This section determines the biaxial strain in the (001) plane at which Si2Ge4SnPb (I-4) has a volume per atom of 25.3 Å³, within 0.1 Å³, using PBEsol in VASP. For this search, the permitted settings are -2, -1, 0, +1 and +2 % and no others.

With the first setting, -1 %, the value is 25.0 Å³.

So far the value is too low. Since stretching a crystal usually gives it more volume, the next setting lies on the side that corrects this, and 0 % gives 25.3 Å³.

Since the result falls within the tolerance of the target, the search ends.